I am looking for the biaxial strain in the (001) plane at which the extinction coefficient at 193 nm of ZnS (rock salt) comes to 2.552 (within 0.006), using r2SCAN in VASP 6.6.1. My runs are restricted to -2.4, -1.6, -0.8 and 0 %.

I started at 0 %, which gives 2.428.

First run: extreme setting, value too low. Remaining settings lie on one side. Run at -0.8 % gives 2.463.

On a linear estimate through the last two runs, the target lies at about -2.83 %. I used -2.4 %, the nearest available, and obtained 2.549.

This result lies within the tolerance, and I ended the search at this point.